To find out which biaxial strain in the (001) plane brought the strain normal to the plane of BN (zinc blende) to 0.43 % (within 0.09 %), I did a series of calculations in SIESTA with RPBE. Only the settings -2, -1, +1 and +2 % were available for runs, so I could not check anything in between.

The starting point was -2 %, and the run there gave 0.82 %.

With the result too high, I used the fact that a crystal that is stretched in a plane usually gets thinner across it to pick the side of the next step. -1 % gave 0.43 %. With that run inside the tolerance, the search was complete after two runs.